This report follows a search among 8 crystals of space group P2_1/m. The target is a band gap of 0.982 eV within 0.050 eV, and we calculate each candidate with LDA in VASP. The crystal structures come from an earlier relaxation with rVV10.

Below, we list the mean atomic mass of each candidate, available before the search.

```
candidate  mean atomic mass (u)
GeSnTe                   106.31
Sn2Te                    121.67
Ge2Te                     90.95
PbSeO3                    66.83
ZnSnO2                    54.02
ZrMoTe4                  116.26
ZnGeO2                    42.50
Ge2SeS                    64.07
```

The search relies on earlier results for crystals of space group P2_1/m, in which a higher mean atomic mass mostly comes with a smaller band gap.

Our first calculation, for ZnSnO2, yields a band gap of 1.253 eV. The last value lies above the target, so the next candidate needs a higher mean atomic mass. We choose Ge2SeS (64.07 u), which gives 0.960 eV. With this result the crystal matches 0.982 eV, and the search stops after two runs.